**Screening of crystals that contain calcium for a target formation energy**

Among 12 crystals that contain calcium, a crystal with a formation energy of -0.361 eV/atom, within 0.090 eV/atom, was sought. The formation energy was calculated for one candidate at a time with PBEsol in Quantum ESPRESSO 7.5. Values of the volume per atom from earlier calculations are collected below for all candidates.

```
candidate           volume per atom (Å³)
Ca3NF3 (Pm-3m)                    15.361
BaCa2Ti3O9 (Cmmm)                 11.761
Ca3Y3Sn2 (Pmmm)                   28.347
Ca2ZrSnO6 (P4/mmm)                13.389
Ca3BN3 (P4/mmm)                   14.257
CaLaBi (I4/mmm)                   31.876
Ca2Pd2Ge (Fdd2)                   20.933
CaHf2PbO6 (P4/mmm)                13.604
Ca4PdS6 (R-3c)                    20.749
Ca2MgO3 (P-3m1)                   12.128
CaFe2As2 (I4/mmm)                 15.818
CaZn2As2 (P-3m1)                  20.308
```

The choice of candidates relied on earlier results for crystals that contain calcium, in which the formation energy is mostly higher where the volume per atom is larger.

1. The first candidate is Ca3NF3, with a formation energy of -2.889 eV/atom.
2. To raise the result, a candidate with a larger volume per atom was selected: Ca3Y3Sn2, with 28.347 Å³. It gives -0.420 eV/atom.

The result matches the target of -0.361 eV/atom within the tolerance, so this is the crystal sought.